Tuning W5MoN6 (Imm2) to a set mean nearest-neighbour distance through the biaxial strain in the (001) plane

Question: at which biaxial strain in the (001) plane does the mean nearest-neighbour distance of W5MoN6 (Imm2) reach 2.177 Å, within 0.001 Å? Calculations with PET-OMAD-S in UPET answer it. Runs are available only at 0, +1.5, +3 and +4.5 %.

The first run is at 0 %. It gives 2.169 Å. Current value: too low. It is known that stretching a crystal usually moves its atoms apart. That points to +1.5 %, which gives 2.177 Å. That is close enough to 2.177 Å. Search done after two runs.